Finding the share of Ti replaced by Zr that gives TiNiGe (half-Heusler) a chosen volume per atom

We look for the share of Ti replaced by Zr at which the volume per atom of TiNiGe (half-Heusler) reaches 15.458 Å³, within 0.090 Å³, using LDA in CP2K. Only the settings 0, 25, 50, 75 and 100 % are available for runs.

We start at 50 % and obtain 15.043 Å³. Since the result falls short and a single run cannot show the direction, we probe 75 %. The result is 15.499 Å³. The target of 15.458 Å³ is thus met within the tolerance after two runs.